# Targeting a given lattice thermal conductivity at 300 K within crystals that contain arsenic

The search covers 10 crystals that contain arsenic, looking for a lattice thermal conductivity at 300 K of 26.6 W/(m K) with a tolerance of 2.0 W/(m K). Each candidate is calculated separately with PET-OMat-S in UPET. Values of the transverse speed of sound, known from earlier calculations, are given for each candidate in the table below.

```
candidate   structure  transverse speed of sound (km/s)
Ga2InAs3         Imm2                               2.4
Al3BAsP3         Pmm2                               4.2
AlGa2AsP2       I-4m2                               3.4
NaMgAs         P4/nmm                               2.6
Ga2InSbAs2       P3m1                               2.2
Al3Sb2As        I-4m2                               2.8
AlIn5As3P3       P3m1                               2.5
Ga5SbAs3P         R3m                               2.7
B5SbAs3P          R3m                               4.7
Al4As3P           R3m                               3.5
```

Earlier results show a trend among crystals that contain arsenic: the transverse speed of sound and the lattice thermal conductivity at 300 K mostly rise together, so a higher transverse speed of sound points to a higher lattice thermal conductivity at 300 K. The candidates are chosen accordingly. For Ga2InSbAs2, the first candidate, the result is 4.9 W/(m K). The next candidate, AlIn5As3P3, has a higher transverse speed of sound of 2.5 km/s, chosen because the last result was too low. Its result is 19.0 W/(m K). Joining the last two points by a straight line gives about 2.7 km/s as the transverse speed of sound for the target. Among those left, Ga5SbAs3P at 2.7 km/s is nearest, with a result of 14.6 W/(m K). Against the rule of thumb, the value for Ga5SbAs3P is further from the target than before. The transverse speed of sound is therefore not all that counts, and further candidates follow. A value that is too low calls for a higher transverse speed of sound, so Al3Sb2As, whose transverse speed of sound is 2.8 km/s, is calculated next, giving 27.7 W/(m K). This is the crystal sought, and the search ends.